For WMoN2 (P3m1), the shear strain between [1-100] and [11-20] is sought at which the mean nearest-neighbour distance amounts to 2.145 Å, with a tolerance of 0.001 Å. Calculations with PET-OMAD-S in UPET serve to find it. The settings open to calculation are restricted to 0, +1.5, +3 and +4.5 %.

At 0 %, the first run yields 2.148 Å. A value that is too high was obtained in the first run, which used the end point of the range of settings. The remaining settings all lie on one side of it, and +3 % is taken next. It gives 2.140 Å. From a straight line through the two most recent results, the target is expected at about +1.1 %. At +1.5 %, the closest setting available, 2.145 Å is obtained. The deviation from the target of 2.145 Å is within the tolerance, so the search stops here, after three runs in all.